## Screening crystals that contain scandium for a wanted formation energy

Among 11 crystals that contain scandium, we search for one with a formation energy of -1.13 eV/atom within 0.10 eV/atom, calculating each candidate separately with r2SCAN in the unnamed plane-wave code. Each candidate's mean atomic mass is known in advance and is given in the following table.

```
candidate              mean atomic mass (u)
ScIn5N6 (P3m1)                         58.6
ScTaRu2 (Heusler)                     107.0
YSc4GaN6 (Cmmm)                        35.2
YSc2AlN4 (I4/mmm)                      32.7
Sc2O3 (R-3c)                           27.6
ScAgO2 (R-3m)                          46.2
NaSc2AgTe3Se (P4/mmm)                  85.3
YSc4N5 (I4/m)                          33.9
ScAlInN3 (P-3m1)                       38.1
Sr2ScNbO6 (Fm-3m)                      40.9
Sc4GaN5 (R-3m)                         32.0
```

For crystals that contain scandium, earlier results show that a higher mean atomic mass mostly goes with a higher formation energy, and the choice of candidates followed this trend.

1. Starting with Sc2O3, the calculated formation energy is -3.84 eV/atom.
2. Because this is too low, we move to a higher mean atomic mass and calculate NaSc2AgTe3Se, whose mean atomic mass is 85.3 u. This gives -1.08 eV/atom.

This is within the tolerance, and the search ended after two runs with this crystal.